The aim is to find the share of Si replaced by Ge at which Si (diamond) has a mean nearest-neighbour distance of 2.4223 Å (within 0.0060 Å), using SevenNet-0 calculations carried out with SevenNet 0.13.0. Only the settings 0, 25, 50, 87.5 and 100 % were accessible in the calculations.

Starting at 25 %, the calculation yields 2.3809 Å. With the result too low and no direction yet known, a second calculation at 87.5 % gives 2.4527 Å. Next, 50 % is chosen as the available setting nearest to 61 %, where a straight line through the last two results meets the target. It gives 2.4234 Å. This lies within the tolerance, so the search ends here.